The share of Si replaced by Ge required for the bulk modulus of Pt2Si (I4/mmm) to reach 211.0 GPa, within a tolerance of 1.0 GPa, is located by a series of PET-OMAD-S runs in UPET. Calculations were restricted to 25, 50, 75 and 100 %.

The first run, at 100 %, gives 188.4 GPa. The value from the first run at an extreme setting was found to be too low, which left settings on one side only. 75 % was taken next and gave 196.1 GPa.

A linear estimate from the last two runs places the target near 27 %, so the closest available setting, 25 %, is used next and yields 210.8 GPa. This result is within the tolerance, so the search was concluded.

All runs described above are listed in the table below in the order in which they were performed.

```
share replaced (%)  bulk modulus (GPa)
100                              188.4
75                               196.1
25                               210.8
```